Which of 8 crystals of space group R-3m has a band gap of 1.80 eV, within 0.20 eV? The band gap is calculated for one candidate at a time with HSE06 in VASP. All calculations start from structures relaxed with PBEsol.

For all candidates the mean atomic mass is known in advance.

```json
[
  {"candidate": "YOF", "mean atomic mass (u)": 41},
  {"candidate": "ScZn2Al3O8", "mean atomic mass (u)": 27},
  {"candidate": "Zn2Al3InO8", "mean atomic mass (u)": 32},
  {"candidate": "Mg2SeS", "mean atomic mass (u)": 40},
  {"candidate": "Cs2O", "mean atomic mass (u)": 94},
  {"candidate": "B6P", "mean atomic mass (u)": 14},
  {"candidate": "AgAu", "mean atomic mass (u)": 152},
  {"candidate": "InCo3SnS2", "mean atomic mass (u)": 68}
]
```

In crystals of space group R-3m, mean atomic mass and band gap mostly move in opposite directions, according to earlier results. So a higher mean atomic mass points to a smaller band gap. This guides the choice. The first calculation, for YOF, gives 6.74 eV. The value is too high. So the next pick is AgAu, whose mean atomic mass is higher, at 152 u. It gives 0.00 eV. That is too low. The next candidate has a lower mean atomic mass. It is Cs2O, at 94 u, and it gives 1.93 eV. This crystal is the one sought. No further candidates need checking.